For BaSrZr2O6 (Imm2), the biaxial strain in the (010) plane was sought at which the density equalled 6.066 g/cm³ to within 0.010 g/cm³. The density was calculated with PBEsol using Quantum ESPRESSO 7.5. No settings other than -3, -2, -1 and 0 % could be used for the runs.

At 0 %, the initial calculation yielded 5.894 g/cm³. The current value was too low, and because stretching a crystal usually lowers its density, the search turned to the side this implied. At -2 % the result was 6.061 g/cm³. The target was reached at -2 %, with a value of 6.061 g/cm³. The search had taken two runs.